**Selection from crystals that contain boron on the basis of minimum direct gap**

A crystal with a minimum direct gap of 3.8 eV, within 0.1 eV, was searched for among 10 crystals that contain boron. To this end, the minimum direct gap was computed with Quantum ESPRESSO, using PBE, for one candidate at a time.

The following table lists the candidates together with their mean nearest-neighbour distance, taken from earlier calculations.

| candidate | structure | mean nearest-neighbour distance (Å) |
|---|---|---|
| LaY3B4O12 | R32 | 1.569 |
| B4C3 | R-3m | 1.616 |
| Al3BAs4 | P-43m | 2.286 |
| Sc2AlGaB2N6 | Cm | 1.734 |
| BaSnB2O6 | R-3 | 1.587 |
| Y2In3BN6 | Cm | 1.999 |
| BAs | zinc blende | 2.087 |
| YScBN3 | P3m1 | 2.149 |
| Hg4B3SbO10 | Cm | 1.613 |
| Sc4In2BN7 | Imm2 | 2.091 |

Earlier results for crystals that contain boron show that those with a larger mean nearest-neighbour distance mostly have a smaller minimum direct gap. This trend was used to guide the choice of candidates.

The first candidate was YScBN3, for which a minimum direct gap of 1.3 eV was obtained.

The value being below the target, the next candidate was Hg4B3SbO10, which has a smaller mean nearest-neighbour distance (1.613 Å). It gave 1.5 eV.

Since the value fell short of the target, LaY3B4O12, with a smaller mean nearest-neighbour distance of 1.569 Å, was calculated next, yielding 3.9 eV.

With this value, the crystal sought was found, and no further candidates were examined.